The question was which of 8 crystals that contain tin had a maximum zone-centre phonon frequency without LO shift of 325.92 cm⁻¹, within 20.00 cm⁻¹. The maximum zone-centre phonon frequency without LO shift was calculated for one candidate at a time with PBE in the unnamed plane-wave code. Earlier calculations had given the volume per atom for each candidate, listed in the table below.

```
candidate  structure  volume per atom (Å³)
Si5Sn           P3m1                22.757
Si4Ge5Sn       I-4m2                23.375
Sr2SnBiP2       P4mm                30.006
ZrSnPb2O6     P4/mmm                14.352
Sn3TeS2        P-3m1                27.410
Cd2SnSe3       P-3m1                24.939
Sn3Sb4        P6_3/m                40.031
SnSiO4         P-3m1                22.324
```

The choice of candidates followed earlier results for crystals that contain tin, in which a larger volume per atom mostly came with a lower maximum zone-centre phonon frequency without LO shift. The search began with SnSiO4, which gave 1095.54 cm⁻¹. Since the value exceeded the target, the next candidate was Sn3Sb4, with a larger volume per atom of 40.031 Å³. Its result was 164.60 cm⁻¹. The result was too low, so a crystal with a smaller volume per atom was taken next: Sr2SnBiP2, whose volume per atom is 30.006 Å³. It gave 326.39 cm⁻¹. With this result the crystal sought was found, and no further candidates were calculated.